Biaxial strain in the (001) plane required for a target density of states near the Fermi level in TiCd (P4/nmm)

The question here is at which biaxial strain in the (001) plane the density of states near the Fermi level of TiCd (P4/nmm) reaches 0.68 states/eV per atom, within 0.02 states/eV per atom. Calculations with r2SCAN in the unnamed code are used to answer it. Only the settings 0, +1, +2 and +3 % can be used for the calculations.

A first run at 0 % gives 0.57 states/eV per atom. The starting setting sat at the edge of what is available, and the value it produced is too low. That leaves only settings on one side. Running +2 % next gives 0.63 states/eV per atom. Drawing a straight line through the last two results gives about +3.7 % for the target. The closest setting that can be run is +3 %. It gives 0.71 states/eV per atom. No available setting meets the tolerance. The target of 0.68 states/eV per atom lies between the results for the neighbouring settings +2 % and +3 %, but neither result is close enough. The nearer one is +3 %, at 0.71 states/eV per atom. A straight line between the two results reaches 0.68 states/eV per atom at about +2.6 %.